# Finding a crystal with a target band gap among crystals that contain sulfur

Our target is a band gap of 2.54 eV, with a tolerance of 0.10 eV, somewhere among 15 crystals that contain sulfur. We calculate the candidates one by one with HSE06 in VASP. For every candidate, the mean atomic mass is known beforehand and given below.

```
candidate      structure  mean atomic mass (u)
Ba2Ca2BiAsS         I4mm                 95.83
MnS             wurtzite                 43.50
Hg3Se2S             P3m1                131.96
MgZnS2              P3m1                 38.45
ZrS            rock salt                 61.64
Zn3Cd2Se4S           R3m                 76.89
CuSiSbS              R3m                 61.36
CuSiAsS              R3m                 49.65
LaSO                Cmce                 62.32
MgCd3Se2S2           R3m                 72.95
Mg2AlAgS4           Aem2                 38.96
Cu2SiS3           Cmc2_1                 41.89
MgZnGaAgS4           I-4                 49.44
AlAuHg2S4          I-42m                 94.17
AlGa3Te2Se2S2         P1                 71.34
```

For crystals that contain sulfur, earlier results suggest that the band gap is mostly smaller when the mean atomic mass is higher. The choice of candidates follows this trend.

The first candidate is MgZnS2, and its band gap comes out as 3.65 eV.

The result is above the target. We move to a crystal with a higher mean atomic mass, LaSO at 62.32 u, and obtain 2.55 eV.

Since this matches 2.54 eV within the tolerance, the search ends with this crystal.